This section finds the share of Ga replaced by Cd at which the lattice parameter a of Ga2SbP (R3m) comes to 4.062 Å, within 0.004 Å, using calculations with PET-OMAD-S in UPET 0.3.1. Calculations are available only at 0, 7.14, 12.5 and 25 %.

Starting at 0 %, the result is 4.074 Å.

At the first setting, which lies at the edge of the range, the value was too high. The search continues on the only side left, with 7.14 %, and the result is 4.062 Å. Since the value is now within the tolerance, no further runs are needed. The search took two runs in all.